### Finding the right pressure for the density of Cu2SeS (P3m1)

For Cu2SeS (P3m1), we want a density of 5.932 g/cm³ (within 0.050 g/cm³) and ask which pressure gives it. Calculations with PET-OMat-S in UPET 0.3.1 were used to find out. The runs were limited to 0, 5, 10, 15 and 20 GPa, so no other settings were available to us.

At 20 GPa, the result is 6.364 g/cm³. Our current value is too high. From physics we expect that pressure raises the density. Following that, we chose 10 GPa, and it gave 5.922 g/cm³. With 5.922 g/cm³ at 10 GPa, the target is met. Altogether this took two runs.